Target: a static permittivity of 14.4 ± 0.1 for Sc2AlInO6 (R3). Setting varied: pressure. Method: r2SCAN in the unnamed code. Runs are available only at 0, 2, 4 and 6 GPa.

At 0 GPa, the starting point, the result is 15.2. The starting run, at the edge of the range, returned a value above the target. This leaves settings on a single side. The run with 4 GPa follows and yields 14.4. This is within the tolerance, and the search ends.